The search covers 13 crystals that contain rhodium, looking for a Debye temperature of 349.18 K within 8.00 K. I calculated the Debye temperature for one candidate at a time, with PBEsol in Quantum ESPRESSO. The table below lists the volume per atom for each candidate, as known from earlier calculations.

```
candidate,structure,volume per atom (Å³)
Al2RhIr,P4/mmm,13.3
NbRhIr2,P4/mmm,14.5
Rh3Ru,Cu3Au type,13.5
Al3Rh,P-6m2,15.1
Fe3RhN,Pm-3m,10.8
AlRh,NiAs type,13.8
Rh3Ir,Cu3Au type,13.6
RhTe,NiAs type,19.6
RhRu,P4/mmm,13.4
ScRh3,Cu3Au type,14.5
BaRh2P2,I4/mmm,19.2
AlCu3Rh2O6,C2/m,11.0
PdRh,P4/mmm,14.1
```

For crystals that contain rhodium, earlier results suggest a trend: the volume per atom and the Debye temperature tend to move in opposite directions, so those with a larger volume per atom mostly have a lower Debye temperature. This guides which one to pick. I started with NbRhIr2, which gives 472.50 K. Too high, so the next choice is a crystal whose volume per atom is larger. That is BaRh2P2, at 19.2 Å³, and it comes out at 340.23 K. The result is below the target. I therefore moved to a crystal with a smaller volume per atom, namely Al3Rh (15.1 Å³), which gives 346.14 K. That is close enough to 349.18 K, so the search stops with this crystal.